The aim is a strain normal to the plane of -0.667 % for WSiGe (C2/m), with a tolerance of 0.100 %. The required biaxial strain in the (010) plane is located by a series of r2SCAN calculations in VASP 6.6.1. The settings considered here are restricted to -2.4, -1.2, +1.2 and +2.4 %.

The first run, at -2.4 %, yields 1.341 %. It is known that a crystal that is stretched in a plane usually gets thinner across it. With the current value too high, the calculation was therefore repeated at -1.2 %, which yielded 0.643 %. A straight line through the last two runs reaches the target at about +1.1 %. The nearest available setting, +1.2 %, gives -0.599 %. This meets the target: at +1.2 %, a value of -0.599 % is obtained, after three runs in total.